### Finding the biaxial strain in the (100) plane that gives Al5Cu3Ag2 (Cm) a chosen mean nearest-neighbour distance

Our task is to find the biaxial strain in the (100) plane that brings the mean nearest-neighbour distance of Al5Cu3Ag2 (Cm) to 2.469 Å, within 0.001 Å. Each trial is a calculation with PBEsol, run in VASP. The available settings are limited to -2.4, -1.6, -0.8 and 0 %. Other settings cannot be computed.

Our first run is at 0 %. It yields 2.494 Å. Here the result is too high. Since stretching a crystal usually moves its atoms apart, we can tell where to look rather than guess. The next run uses −0.8 %, and it yields 2.486 Å. From the last two points, a straight line predicts the target at roughly −2.50 %. At −2.4 %, the nearest available setting, we get 2.469 Å. This is within the tolerance of the target, so the search ends after three runs.